## Search among crystals of space group I4_1/amd for a target effective electron mass

The target was an effective electron mass of 0.421 mₑ, within 0.040 mₑ, among 13 crystals of space group I4_1/amd. Calculations used PBEsol in VASP, one candidate at a time. Earlier calculations had already given the band gap for every candidate. These values are shown in the table.

```
candidate	band gap (eV)
HfGeO4	4.2
LuTaO4	4.2
AuBr	1.7
LiInSe2	0.3
LiInO2	1.9
HfSiS4	1.6
SrLi4N2	1.0
HfSiSe4	0.7
LuAgS2	0.6
CaMoO4	3.7
LiGaO2	3.3
ZrSiO4	4.7
LiInS2	0.9
```

The search drew on earlier results for crystals of space group I4_1/amd, in which a larger band gap mostly coincided with a larger effective electron mass.

Candidate 1, LiGaO2, gave an effective electron mass of 0.343 mₑ. Below target, so the search moved to a larger band gap: HfGeO4 (4.2 eV) gave 0.447 mₑ. It matched 0.421 mₑ within the tolerance, which identified it as the crystal looked for. The search took two runs.